I look for a volume per atom of 10.35 Å³, within 0.70 Å³, among 11 crystals of space group Cm. Each candidate is calculated separately with SevenNet-0 in SevenNet.

The mean atomic mass of each candidate is already known:

<table>
<tr><th>candidate</th><th>mean atomic mass (u)</th></tr>
<tr><td>In6Sb2AsP3</td><td>91.7</td></tr>
<tr><td>Al6SbAs4P</td><td>51.2</td></tr>
<tr><td>Al2Ga3InAs5N</td><td>63.9</td></tr>
<tr><td>BaSrHfTiO6</td><td>54.7</td></tr>
<tr><td>Si2GeSn</td><td>61.9</td></tr>
<tr><td>ScAlN2</td><td>25.0</td></tr>
<tr><td>Cd5HgTe5Se</td><td>123.3</td></tr>
<tr><td>Cd4TeSeS2</td><td>90.0</td></tr>
<tr><td>ScAlGaInSe6</td><td>73.0</td></tr>
<tr><td>MgSn4Te2Se3</td><td>99.1</td></tr>
<tr><td>Ge2SnSe3</td><td>83.5</td></tr>
</table>

For crystals of space group Cm, I know from earlier results that the volume per atom is mostly larger when the mean atomic mass is higher. I pick candidates accordingly.

First candidate: ScAlGaInSe6. Result: 24.05 Å³. The result is above the target, so the next pick has a lower mean atomic mass. That is ScAlN2, with 25.0 u, and it gives 10.16 Å³. This crystal fits, which ends the search.